Which of 12 crystals of four elements has a formation energy of -0.442 eV/atom, within 0.070 eV/atom? The formation energy is calculated with PBEsol in Quantum ESPRESSO 7.5, one candidate at a time.

The table lists the known mean atomic mass of every candidate.

```
candidate          mean atomic mass (u)
Ga5SbAs2N4 (P3m1)                  56.4
Y2Sc3AlN6 (Cm)                     35.3
Al7Ga2As6P3 (Cm)                   48.4
AlGa5As2N4 (P3m1)                  48.5
ZrHf2CN2 (I4/mmm)                  81.4
Ta2Nb3VN6 (P3)                     64.6
In5Ag3Au2Bi2 (Cm)                 142.5
MnInNiIr (F-43m)                  105.2
In4SbAs2P (P-42m)                  95.2
ZnAl4Ag2Pd (Amm2)                  61.9
TaNbAg2O6 (R-3)                    58.6
MnInNiPt (F-43m)                  105.9
```

Earlier results for crystals of four elements show that those with a higher mean atomic mass mostly have a higher formation energy. This trend guided the choice of candidates.

First, MnInNiIr is calculated: -0.056 eV/atom. The target lies below this value, so In4SbAs2P, at a lower mean atomic mass of 95.2 u, is calculated next: -0.144 eV/atom. The last two results, joined by a straight line, point to a mean atomic mass of about 61.3 u. ZnAl4Ag2Pd, at 61.9 u, is the closest left and gives -0.219 eV/atom. The result exceeds the target. Ga5SbAs2N4, whose mean atomic mass is lower at 56.4 u, follows and gives -0.202 eV/atom. Ga5SbAs2N4 goes against the rule of thumb and moves away from the target. Other factors than the mean atomic mass play a part, and the search goes on. Since the value is above the target, Al7Ga2As6P3 is chosen for its lower mean atomic mass of 48.4 u. Its result is -0.439 eV/atom. This crystal satisfies the target, and no further candidates are needed.